For LiZnP (half-Heusler), we look for the strain along [111] under uniaxial stress that brings the band gap to 1.462 eV, allowing a deviation of 0.009 eV, and we do so by running r2SCAN+rVV10 calculations in VASP. The calculations, however, can be carried out only at -2.25, -1.5, -0.75 and 0 %, so any answer has to come from among these settings.

The search opens with a run at 0 %, which gives 1.523 eV.

The first run was made at one end of the range of settings, and its value came out too high. Only settings on one side of it are left to try, so we turn next to −0.75 %, which gives 1.480 eV.

The direction was right and the step too short, so we continue to −1.5 % and find 1.434 eV.

No available setting meets the target of 1.462 eV. It lies between the results for −1.5 % and −0.75 %, which are neighbours, but both miss the tolerance. Of these, −0.75 % comes closest with 1.480 eV, and linear interpolation places the target at about −1.04 %.